The question is which of 12 sheets that contain tellurium has a density of states near the Fermi level of 0.345 states/eV per atom, to within 0.020 states/eV per atom. The density of states near the Fermi level is calculated for one candidate at a time with Quantum ESPRESSO at the PBEsol level.

The mean nearest-neighbour distance of every candidate is already known from previous calculations. The values are as follows.

\begin{tabular}{lr}
\hline
candidate & mean nearest-neighbour distance (Å) \\
\hline
ReMoTe4 & 2.693 \\
VMoTeSe3 & 2.506 \\
VPtTe2Se2 & 2.515 \\
NbPtTe2Se2 & 2.586 \\
PtReTe2Se2 & 2.533 \\
GaAgTeSe & 2.529 \\
TaSnTe2S2 & 2.611 \\
WTe2 & 2.720 \\
NbVTe4 & 2.721 \\
GaAuTeSe & 2.520 \\
Ni2TeSe & 2.340 \\
NbRuTe4 & 2.682 \\
\hline
\end{tabular}

The choice is guided by earlier results for sheets that contain tellurium, in which the density of states near the Fermi level is mostly lower where the mean nearest-neighbour distance is larger.

The calculation for Ni2TeSe, the first candidate, yields 0.939 states/eV per atom.

Being too high, the result points towards a larger mean nearest-neighbour distance. The choice falls on NbRuTe4 (2.682 Å), which gives 0.246 states/eV per atom.

Of the candidates not yet calculated, TaSnTe2S2, with a mean nearest-neighbour distance of 2.611 Å, lies nearest to the linear estimate of 2.633 Å. It gives 0.334 states/eV per atom.

The result agrees with the target of 0.345 states/eV per atom to within the tolerance, so this crystal is the one required.